## Determination of the biaxial strain in the (10-10) plane at which Mg3Sb2 (P-3m1) attains a specified density

Calculations with SevenNet-0+D3(BJ) in SevenNet are carried out at several values of the biaxial strain in the (10-10) plane until the density of Mg3Sb2 (P-3m1) lies within 0.006 g/cm³ of 4.225 g/cm³. Runs can be performed only at -3, -2, -1 and 0 %.

The initial run is made at 0 % and gives 4.154 g/cm³. The value so far is too low. Since stretching a crystal usually lowers its density, the next setting is -1 %, which gives 4.191 g/cm³. A linear estimate from the last two results places the target near -1.9 %. The closest setting that can be used is -2 %, which yields 4.228 g/cm³. The result meets the target within the tolerance, and the search stops here, after three runs.